# Band gap of Al2GaIn2P5 (R3m) as a function of strain along [1-100] under uniaxial stress: locating a target value

The question addressed here is which strain along [1-100] under uniaxial stress gives Al2GaIn2P5 (R3m) a band gap of 1.439 eV, to within 0.020 eV. Runs are carried out with r2SCAN+rVV10 in VASP. Structural relaxation was carried out separately, with r2SCAN, before the present calculations were run. It should be borne in mind that the workflow permits runs at 0, +1.2, +2.4 and +3.6 % alone.

Run one is made at 0 % and gives 1.519 eV. The first run was made at one end of the range of settings, and its value came out too high. Only settings on one side of it therefore remain, so +2.4 % was run next, giving 1.324 eV. Fitting a straight line to the last two results puts the target at roughly +1.0 %. The closest setting that can be used is +1.2 %, and it gives 1.425 eV. That lies within tolerance of the target of 1.439 eV, and the search stops after three runs.